For GeSb2Te2Se2 (R-3m), we look for the pressure that gives a density of 6.644 g/cm³ within 0.010 g/cm³. Each run is a calculation with PBEsol in VASP. Only the settings 0, 0.5, 1 and 2 GPa can be used in the calculations.

We begin at 1 GPa and obtain 6.761 g/cm³. The value obtained so far is too high. Since pressure raises the density, the next run uses 0 GPa, which gives 6.649 g/cm³. With this value the target of 6.644 g/cm³ is met within the tolerance, and the search is finished.